Which of 13 crystals that contain oxygen has a band gap of 1.180 eV, within 0.070 eV? Candidates were calculated one after another with G0W0@PBE in VASP 6.6.1. For the geometries, we relied on an earlier relaxation with rev-vdW-DF2.

For every candidate, the mean atomic mass is available beforehand, as listed below.

| candidate | mean atomic mass (u) |
|---|---|
| Ge4S3O (Pm) | 50 |
| BaSnO2 (P4/nmm) | 72 |
| GePbO2 (Cmc2_1) | 78 |
| Mg3H4O5 (P-3m1) | 13 |
| MoO3 (P2_1/m) | 36 |
| TiGeO3 (R-3) | 34 |
| ZnGeO2 (Cmc2_1) | 43 |
| SnPb3O4 (I4mm) | 101 |
| ZnSnO2 (Cmc2_1) | 54 |
| BaSn3O4 (Cm) | 70 |
| GeSnO2 (Cmc2_1) | 56 |
| LiSbO2 (P4mm) | 40 |
| MgSn3O4 (Cm) | 56 |

Among crystals that contain oxygen, a higher mean atomic mass has mostly gone with a smaller band gap in earlier results. The search was guided by this relation.

We began with ZnGeO2, whose band gap comes out as 2.191 eV.

With the value above the target, we turned to GeSnO2, whose mean atomic mass is higher at 56 u, giving 2.012 eV.

Next, BaSn3O4 was chosen for its higher mean atomic mass of 70 u, since the previous value was too high. It yields 1.179 eV.

No other candidates were needed, because this crystal meets the target of 1.180 eV within the tolerance.